Screening crystals of space group P-42m for a target band gap

Among 9 crystals of space group P-42m, we search for one with a band gap of 1.8 eV within 0.1 eV, calculating each candidate separately with WC in GPAW.

Before starting, we collect the volume per atom of each candidate from earlier calculations in a table.

| candidate | volume per atom (Å³) |
|---|---|
| YAlGa2N4 | 12.8 |
| In2CdSe4 | 28.1 |
| AlGaB2As4 | 18.0 |
| Ga2CdSe4 | 25.4 |
| Y2GaInN4 | 15.6 |
| Sc2GaInN4 | 13.9 |
| GaInB2N4 | 9.2 |
| AlGaB2P4 | 15.7 |
| Al2GaInN4 | 12.0 |

Here we rely on earlier results for crystals of space group P-42m, in which a larger volume per atom mostly goes together with a smaller band gap. We begin with In2CdSe4 and obtain 0.8 eV. Too low, then. Next is Y2GaInN4, whose volume per atom of 15.6 Å³ is smaller, and it yields 0.4 eV. Contrary to expectation, Y2GaInN4 takes us further from the target, a sign that volume per atom is not all that counts. We continue searching. To bring the value up, the next candidate has a smaller volume per atom: GaInB2N4 (9.2 Å³). It returns 1.8 eV. Since this crystal meets the target, the search is complete after three runs.